Aim: a crystal among 8 sheets that contain tin with an electron affinity of 5.4 eV, within 0.1 eV. Method: r2SCAN in GPAW, one candidate at a time. For the structures, I used those obtained earlier by relaxation with PBE+D3(BJ). The table below lists the band gap of each candidate, taken from earlier calculations.

| candidate | form | band gap (eV) |
|---|---|---|
| HfSn3Se8 | single layer | 0.33 |
| ZrSnS4 | single layer | 0.60 |
| GeSnSe4 | 2 layers | 0.36 |
| TiSnS4 | single layer | 0.30 |
| SnS2 | 4 layers | 1.72 |
| HfSnSe4 | single layer | 0.90 |
| PtSnSe2S2 | single layer | 1.44 |
| PtSnS4 | 2 layers | 1.44 |

For sheets that contain tin, earlier results show the band gap and the electron affinity mostly moving in opposite directions: a larger band gap, a smaller electron affinity. I choose the candidates with this in mind.

I start with TiSnS4. Its electron affinity comes out as 6.4 eV.

The value is above the target. I move to PtSnSe2S2, whose band gap is larger (1.44 eV), and obtain 4.8 eV.

The linear estimate points to a band gap of about 1.01 eV. I take HfSnSe4, whose band gap of 0.90 eV is nearest among the remaining ones, and get 5.2 eV.

A straight line through the last two results puts the target at a band gap of about 0.63 eV. Among the remaining candidates, ZrSnS4 comes nearest (0.60 eV). It gives 6.3 eV.

Search closed without a match. From the results so far and the rule that guided the search, the wanted crystal should have a band gap between 0.60 eV and 0.90 eV, but none of the untried candidates falls in that range. The closest result was that of HfSnSe4, at 5.2 eV.